The surface energy of 10 films with (0001) faces is calculated one by one with PET-MAD-S 1.6+D3(BJ) (UPET) until one reaches 2.2 J/m² within 0.1 J/m².

From earlier calculations, mean nearest-neighbour distance is already available for each candidate:

```
candidate     crystal structure    film  mean nearest-neighbour distance (Å)
B6P(0001)                  R-3m   7.9 Å                                 1.72
Sc2O3(0001)               P-3m1   5.5 Å                                 2.11
LuF3(0001)                P-3c1   3.4 Å                                 2.22
AlGaO3(0001)                R-3  17.7 Å                                 1.86
MoSn2(0001)              P6_222   9.9 Å                                 2.80
Si3N4(0001)              P6_3/m   4.4 Å                                 1.66
WSi2(0001)               P6_222   4.4 Å                                 2.52
Al2O3(0001)                R-3c   4.4 Å                                 1.73
In2S3(0001)                R-3c   8.7 Å                                 2.57
Ga2O3(0001)                R-3c   6.7 Å                                 1.86
```

The choice of candidates relies on earlier results for films with (0001) faces, in which a larger mean nearest-neighbour distance has mostly come with a lower surface energy.

Began with B6P(0001), which gives 3.4 J/m². Above target. The next candidate, LuF3(0001), has a larger mean nearest-neighbour distance of 2.22 Å and returns 0.7 J/m². This is too low, so the next candidate has a smaller mean nearest-neighbour distance: Al2O3(0001), with 1.73 Å. It gives 2.2 J/m². That meets the target of 2.2 J/m², so this crystal is the one looked for. Stopped after three runs.